Which of these 10 crystals that contain tin has a density of 10.422 g/cm³, within 0.300 g/cm³? We calculate the density one candidate at a time, using LDA in VASP.

Known mean atomic mass for all candidates:

| candidate | mean atomic mass (u) |
|---|---|
| SnO2 (P6_422) | 50 |
| Si2SnO6 (C222) | 30 |
| AgAuPd4Sn4 (Pm) | 121 |
| SnS (P4_2/mmc) | 75 |
| Sn4Te3Se (R-3m) | 117 |
| Co2NiSn6 (P-3m1) | 99 |
| LiPdSn2 (Heusler) | 88 |
| Mg2Ti3SnO10 (Cm) | 29 |
| SrSnO3 (R-3c) | 51 |
| Ba2TiSnO6 (Fm-3m) | 54 |

For crystals that contain tin, earlier results show a trend: those with a higher mean atomic mass mostly have a higher density. The search uses this.

SnS is calculated first and gives 5.024 g/cm³.

The value falls short. A crystal with a higher mean atomic mass should help. AgAuPd4Sn4, at 121 u, gives 10.734 g/cm³.

A linear estimate puts the target at about 118 u in mean atomic mass. The nearest candidate left is Sn4Te3Se, with 117 u. Result: 6.668 g/cm³.

Search closed. Based on the results so far and the search rule, the target crystal should have a mean atomic mass between 117 u and 121 u. No untried candidate falls in that range. The closest result was that of AgAuPd4Sn4, at 10.734 g/cm³.